This section looks for the biaxial strain in the (100) plane at which the band gap of Hf4Se7S (Cm) is 0.409 eV, within 0.020 eV. All runs use LAK in VASP 6.6.1. Structures used here come from an earlier relaxation with PBE+D3(BJ). The accessible settings are limited to -2.4, -1.2, 0, +1.2 and +2.4 %, and no intermediate values can be run.

The first run, at 0 %, gives 0.790 eV. This is too high, and one run does not show which way to go, so a second run is made at +1.2 %. It gives 0.833 eV. Since the last step went the wrong way, the next run is made at −1.2 % instead, giving 0.616 eV. The last two runs, joined by a straight line, put the target near −3.5 %. −2.4 % is the closest available setting and gives 0.399 eV. This is within the tolerance of the target, and the search ends.